Using PBE+D3(BJ) in SIESTA, we calculate the band gap of 8 crystals of three elements one by one until a value of 1.23 eV, within 0.04 eV, is found. Prior to these calculations, the structures were relaxed with r2SCAN+D3(BJ).

For all candidates, the mean atomic mass is known in advance, as given in the following table.

| candidate | structure | mean atomic mass (u) |
|---|---|---|
| AsPTe3 | C2/m | 98 |
| Al3Ga5Se8 | P3m1 | 66 |
| Sn2SeS3 | C2/m | 69 |
| In8Se5S3 | Cm | 88 |
| AlBN2 | Imm2 | 16 |
| Ga8Se5S3 | Cm | 66 |
| Al8Se5S3 | Cm | 44 |
| MgSn5O6 | P4mm | 59 |

Among crystals of three elements, a higher mean atomic mass has mostly gone together with a smaller band gap in earlier results, and the choice of candidates is guided by this.

Starting with AsPTe3, we obtain a band gap of 0.27 eV.

With the result below the target, we continue with MgSn5O6, whose mean atomic mass is lower at 59 u. It gives 0.43 eV.

Since the result is too low, the next candidate should have a lower mean atomic mass. We choose AlBN2, with 16 u, and obtain 2.36 eV.

A straight line through the last two results puts the target at a mean atomic mass of about 41 u. Of the crystals left, Al8Se5S3 comes nearest, with 44 u, and gives 1.23 eV.

No further crystals need to be examined, since this one meets the target within the tolerance.